Crystals that contain indium screened for elastic constant C44

I used MACE-MPA-0+D3(BJ) in MACE to find which of 15 crystals that contain indium reaches an elastic constant C44 of 89 GPa. The tolerance was 3 GPa, and each run covered one candidate.

From earlier calculations we have the formation energy for each candidate:

```
candidate     structure  formation energy (eV/atom)
GaInTeSe          P-3m1                       -0.38
InSb           wurtzite                       -0.04
ScZnInO4            R3m                       -2.38
InTl3CdAs4Se        R3m                       -0.04
AlGaIn3N5           R3m                       -0.36
MgZnIn4O8         F-43m                       -1.91
InN            wurtzite                       -0.05
In5Sb2AsP2          R3m                       -0.08
GaInCu2O4         P-3m1                       -1.33
AlInO3              R3c                       -2.48
NaSrIn3P4         P-43m                       -0.27
ScInN2             R-3m                       -0.97
GaIn4As5            R3m                       -0.19
In2AsP              R3m                       -0.18
Lu2GaInSe6        P-6m2                       -1.07
```

I went by a trend seen in earlier results for crystals that contain indium. Those with a higher formation energy mostly have a lower elastic constant C44. I started with In5Sb2AsP2, which gives 15 GPa. The value is too low. Next came ScZnInO4, with a lower formation energy of -2.38 eV/atom. That gives 47 GPa. The result is below the target. I moved to a crystal with a lower formation energy, AlInO3 with -2.48 eV/atom. It comes out at 91 GPa. That matches the target of 89 GPa. The search ends with this crystal, after three runs.